At which strain along [1-100] under uniaxial stress does SiO2 (P6_422) attain a volume per atom of 14.094 Å³ within 0.010 Å³? I address this question with PBE in VASP 6.6.1. I could only run calculations at 0, +1.5, +3 and +4.5 %, so the answer is restricted to these settings.

At 0 %, the first calculation yields 14.026 Å³. At this point my result was too low. It is known that stretching a crystal usually gives it more volume, so the next setting I chose was +1.5 %, and it yielded 14.097 Å³. The result agrees with 14.094 Å³ within the tolerance, which concluded the search. In total I made two runs. By interpolation between the runs, a value of exactly 14.094 Å³ corresponds to roughly +1.44 %.